At what strain along [100] under uniaxial stress does Ta3Ir4MoSi4 (Pm) reach a volume per atom of 14.710 Å³, within 0.006 Å³? I worked it out with PET-OMat-S calculations in UPET. For this I'm restricted to runs at -3, -2, -1 and 0 %.

I started at −1 % and got 14.750 Å³. At this point the value is too high. Since stretching a crystal usually gives it more volume, I moved to −2 %, which gave 14.708 Å³. That is within the tolerance, so I stopped there. An interpolation between the runs puts the exact value of 14.710 Å³ at about −1.95 %.